Among 13 crystals that contain antimony, we look for a longitudinal speed of sound of 8.01 km/s, within 0.10 km/s. Calculations with GFN1-xTB in tblite 0.8.0 test the candidates one after another.

From earlier calculations, we already have the mean nearest-neighbour distance for each candidate:

```
candidate      structure  mean nearest-neighbour distance (Å)
Ga5SbAs3P             Cm                               2.4882
Al3GaSbAs3           R3m                               2.4443
AlGa3SbAs3          Amm2                               2.4975
Al2Ga5InSb2P6       Fmm2                               2.4509
B5SbAs2P2           Imm2                               2.0296
Ga7SbAs5P            R3m                               2.4937
Ga8Sb2As3P3           Pm                               2.4778
Al4SbAsP2            I-4                               2.3941
Ga5SbAs4            Imm2                               2.5097
AlGa7Sb2As6           R3                               2.4845
B4SbP3             P-43m                               2.0217
AlGa3SbP3            R3m                               2.4437
B5SbAs2P2            R3m                               2.0177
```

Earlier results for crystals that contain antimony show a trend. Those with a larger mean nearest-neighbour distance mostly have a lower longitudinal speed of sound. This guides the choice. For Ga7SbAs5P, the first candidate, the calculation gives 4.36 km/s. The value is below the target. Next is B5SbAs2P2 (Imm2), with a smaller mean nearest-neighbour distance of 2.0296 Å. It gives 7.96 km/s. That is close enough to 8.01 km/s. The search ends after two runs.